The question in this section is which of 8 crystals of space group Pm-3n has a density of 6.1 g/cm³, to within 0.2 g/cm³. The density was calculated one candidate at a time with RPBE in VASP.

Below is a table of the candidates with their mean atomic mass, which is already known.

```
candidate	mean atomic mass (u)
W	183.8
Se	79.0
V	50.9
Mn	54.9
Na	23.0
Zn	65.4
Nb	92.9
Ru	101.1
```

Among crystals of space group Pm-3n, previous results show that the density is mostly higher where the mean atomic mass is higher, so the choice was guided by the mean atomic mass.

1. First, Mn was calculated, and the result is 8.3 g/cm³.
2. The value is above the target, so the next candidate has a lower mean atomic mass. This is Na (23.0 u), which gives 1.0 g/cm³.
3. A linear estimate based on the last two results suggests a mean atomic mass of about 45.3 u. Of the remaining crystals, V (50.9 u) lies nearest to this, and its result is 6.0 g/cm³.

This is within the tolerance, so this crystal is the one that was being looked for.